## Finding the shear strain between [11-20] and [1-100] that gives VW3CN3 (P3m1) the wanted mean nearest-neighbour distance

The aim of this search is the shear strain between [11-20] and [1-100] that brings the mean nearest-neighbour distance of VW3CN3 (P3m1) to 2.1398 Å within 0.0004 Å. All runs use PBEsol in VASP. Runs are possible only at 0, +0.75, +1.5 and +2.25 %, so the answer has to come from these settings.

At 0 % I get 2.1456 Å.
Since the first value, taken at one end of the available settings, was too high, the remaining candidates all lie on a single side. Next comes +0.75 %, and it gives 2.1428 Å.
From a straight line through the two most recent points, the target should be near +1.55 %. Running at +1.5 %, the closest available setting, gives 2.1399 Å.
This meets the target within the tolerance, so I concluded the search after three runs.